To establish the biaxial strain in the (001) plane that gives La4Mn3FeSi4 (Pmm2) a maximum atomic spin moment of 3.28 μB, within 0.03 μB, a series of LAK calculations is run in VASP. The underlying structures are those obtained from an earlier relaxation with PBEsol. Calculations are available only at -1.5, 0, +1.5 and +3 %.

The first run, at 0 %, gives 3.04 μB. Since the result falls short of the target and the direction of the dependence is not yet known, a further run follows at −1.5 %. The result there is 2.92 μB. On a linear estimate from the last two points, the target would be met at about +3.0 %. A run at +3 %, the nearest setting available, gives 3.35 μB. The target lies between the results at 0 % and +3 %, so the next run is made at +1.5 %, between the two. It gives 3.19 μB. The search ends without a setting that satisfies the tolerance. Settings +1.5 % and +3 % are neighbours, and the target of 3.28 μB lies between their results. Of these, +3 % comes closest, at 3.35 μB. Interpolating linearly, the target would be reached near +2.3 %.